We search for the biaxial strain in the (0001) plane that brings the density of Sn3Te2Se (P-3m1) to 6.417 g/cm³ ± 0.008 g/cm³. All runs use PET-OMAD-S in UPET 0.3.1. Only the settings -1.2, 0, +1.2 and +2.4 % can be used.

We start at -1.2 %. The result is 6.569 g/cm³.

So far the value is too high. We know that stretching a crystal usually lowers its density. The search therefore moves to +1.2 % and obtains 6.460 g/cm³.

From a straight line through the last two points, the target lies at about +2.1 %. The run at +2.4 % gives 6.415 g/cm³.

That is close enough to 6.417 g/cm³. No further runs are needed.